Looking among 9 crystals that contain niobium for a formation energy of -0.537 eV/atom within 0.050 eV/atom. Formation energy is calculated for one candidate at a time, with PET-OMAD-S in UPET. Earlier calculations give the volume per atom of each candidate:

\begin{tabular}{lrr}
\hline
candidate & structure & volume per atom (Å³) \\
\hline
NbAg & P4/mmm & 16.8 \\
TaNb5N6 & P-6m2 & 10.7 \\
Ti2Nb2PdSi3 & Pmmm & 14.8 \\
Ta3NbN4 & C2 & 10.7 \\
Nb3InN4 & Pm-3m & 11.0 \\
Ta2Nb3WC6 & C2/m & 10.9 \\
Hf4Nb2CN5 & P-3m1 & 11.2 \\
Ta3Nb & P2/m & 17.6 \\
Nb8C5N & Cmmm & 12.2 \\
\hline
\end{tabular}

Among crystals that contain niobium, a larger volume per atom has mostly gone with a higher formation energy in earlier results. The choice follows this.

1. Beginning with Nb8C5N, the result is -0.731 eV/atom.
2. The value lies below the target, and a candidate with a larger volume per atom is taken: NbAg (16.8 Å³), which gives 0.233 eV/atom.
3. This is too high, so a crystal with a smaller volume per atom is taken next: Ti2Nb2PdSi3, whose volume per atom is 14.8 Å³. It gives -0.571 eV/atom.

It is within tolerance, so this is the crystal sought.